**Finding the strain along [11-20] under uniaxial stress at which In3SbAs2 (P3m1) reaches a target uniaxial stress**

Question: at which strain along [11-20] under uniaxial stress does the uniaxial stress of In3SbAs2 (P3m1) reach 0.4 GPa, within 0.1 GPa? Calculations with r2SCAN in VASP answer it. Runs are possible only at -1.5, -0.75, +0.75 and +1.5 %.

Starting at +1.5 %, the calculation returns 0.9 GPa. Because more stretching needs more tensile stress, a value that is too high calls for a step toward −0.75 %. That run yields −0.5 GPa. The last two runs, joined by a straight line, point to about +0.70 %. The next run, at +0.75 %, the nearest available setting, gives 0.4 GPa. This meets the target of 0.4 GPa within the tolerance, and the search stops.